Finding the biaxial strain in the (0001) plane that gives GaN (wurtzite) a chosen maximum zone-centre phonon frequency without LO shift

The question is which biaxial strain in the (0001) plane brings the maximum zone-centre phonon frequency without LO shift of GaN (wurtzite) to 670 cm⁻¹, within 2 cm⁻¹. Calculations with PBEsol in the unnamed plane-wave code answer it. The available settings are -2, -1, 0, +1 and +2 %. No others can be run.

Run one is at 0 %. It gives 678 cm⁻¹. The value is too high, and one run gives no direction. So the next run is at -1 %. It gives 687 cm⁻¹.

The linear estimate from the last two runs is about +0.9 %. The closest setting on offer is +1 %. The result is 670 cm⁻¹. This is within the tolerance. The search ends.